# Screening crystals of space group P4/mmm for a target density

We have 13 crystals of space group P4/mmm and want the one whose density is 2.47 g/cm³, give or take 0.30 g/cm³. Each candidate is calculated separately with PBE in Quantum ESPRESSO 7.5. For each candidate the mean atomic mass is already available:

| candidate | mean atomic mass (u) |
|---|---|
| GeSnTeSe | 99 |
| Zn2AlPt3 | 124 |
| BaCaS2 | 60 |
| CsZr2BiO6 | 62 |
| Fe2Ni2N | 49 |
| YH2F | 27 |
| BaNa4S2Cl2 | 40 |
| TiAlNi6 | 53 |
| NbSiCN | 37 |
| MnCrS2 | 43 |
| Cs2SnPbI6 | 135 |
| NiPd | 83 |
| Zn4Bi2S | 102 |

What helps in picking candidates is that, for crystals of space group P4/mmm, earlier results mostly pair a higher mean atomic mass with a higher density.

The calculation for GeSnTeSe, the first candidate, gives 5.96 g/cm³. To bring the value down, the next candidate needs a lower mean atomic mass. That is CsZr2BiO6, with 62 u, which gives 6.95 g/cm³. With CsZr2BiO6 the value went the wrong way, which shows that the mean atomic mass is not the only factor. We are above the target, so I chose YH2F, which has a lower mean atomic mass (27 u). The calculation gives 2.30 g/cm³. So this crystal is the one, found after three runs.